The task is to find which of 10 crystals that contain tungsten has a phonon-limited resistivity at 300 K of 12.64 μΩ cm, within 0.90 μΩ cm. We calculate the phonon-limited resistivity at 300 K one candidate at a time with r2SCAN in the unnamed code.

The table below lists the Drude plasma energy of each candidate from earlier calculations.

| candidate | Drude plasma energy (eV) |
|---|---|
| Ta2W (P-3m1) | 6.816 |
| WMo2 (P4/mmm) | 7.630 |
| NbW2CN2 (Amm2) | 4.382 |
| TaWMoAs3 (R3) | 4.385 |
| WB (Cmcm) | 7.478 |
| WMo2 (I4/mmm) | 7.987 |
| Ti2CuW (P4/mmm) | 4.724 |
| TiTaW2 (P4mm) | 6.383 |
| WMo3 (Immm) | 8.002 |
| TiWSi4 (F222) | 3.325 |

Earlier results for crystals that contain tungsten show that a higher Drude plasma energy mostly goes with a lower phonon-limited resistivity at 300 K. This guides the choice of the next candidate. The first candidate is NbW2CN2, with a phonon-limited resistivity at 300 K of 28.56 μΩ cm. Above target. Next comes WB, with a higher Drude plasma energy (7.478 eV), and the result is 13.12 μΩ cm. That value meets the target, which identifies this crystal and ends the search.